Selecting a crystal from crystals that contain iridium by its mean nearest-neighbour distance

To find which of 10 crystals that contain iridium reaches a mean nearest-neighbour distance of 2.16 Å within 0.02 Å, the candidates are calculated in turn with SevenNet-0 in SevenNet. For all candidates, the mean atomic mass is available before the search begins. The values are as follows.

| candidate | structure | mean atomic mass (u) |
|---|---|---|
| La3Fe4Ir4B6 | Fmm2 | 86.7 |
| RhIr2Mo | P3m1 | 145.8 |
| Co3Ir | Cmc2_1 | 92.3 |
| TaPtIrW | Pmm2 | 188.0 |
| Ni3Ir | Pmm2 | 92.1 |
| Li2IrReO6 | R3 | 48.8 |
| Na4IrO4 | I4/m | 38.7 |
| NdIrO3 | cubic perovskite | 76.9 |
| Cu3Pt2Ir | P3m1 | 128.8 |
| Al4Ni2IrRu | R-3m | 64.8 |

For crystals that contain iridium, earlier results indicate that the mean nearest-neighbour distance is mostly larger where the mean atomic mass is higher. The search uses this to decide which candidate to try.

The first calculation is for Co3Ir. Its mean nearest-neighbour distance comes out as 2.49 Å. The last result exceeds the target, so Na4IrO4 is calculated next, with a lower mean atomic mass of 38.7 u. It gives 2.11 Å. The last two results, joined by a straight line, meet the target at a mean atomic mass of about 45.8 u. Of the remaining crystals, Li2IrReO6 (48.8 u) is closest. It gives 1.95 Å. Contrary to the rule of thumb, Li2IrReO6 lies further from the target than the previous candidate. This shows that the mean atomic mass is not the only factor, and the search goes on. Since the value is too low, a candidate with a higher mean atomic mass is chosen next. This is NdIrO3, whose mean atomic mass is 76.9 u, and its result is 2.17 Å. With this result inside the tolerance, the crystal is identified, and the workflow stops after four runs.